### Determination of the pressure at which AlGaPN (P3m1) attains a specified mean nearest-neighbour distance

The task is to find the pressure at which AlGaPN (P3m1) has a mean nearest-neighbour distance of 2.0675 Å, to within 0.0010 Å. The answer is sought through PBEsol calculations in Quantum ESPRESSO. Calculations are available at the following settings only: 0, 1.5, 3 and 6 GPa.

The search begins at 6 GPa, which gives 2.0423 Å. The search has so far produced a value that is too low. Because pressure usually brings the atoms closer together, it proceeds to 1.5 GPa, where the result is 2.0608 Å. The straight line through the two most recent results meets the target at about -0.1 GPa. The nearest possible setting is 0 GPa, and it gives 2.0675 Å. The search concludes at 0 GPa, where the value of 2.0675 Å satisfies the target of 2.0675 Å, after three runs.

The runs described above are listed below in the order in which they were carried out.

| pressure (GPa) | mean nearest-neighbour distance (Å) |
|---|---|
| 6 | 2.0423 |
| 1.5 | 2.0608 |
| 0 | 2.0675 |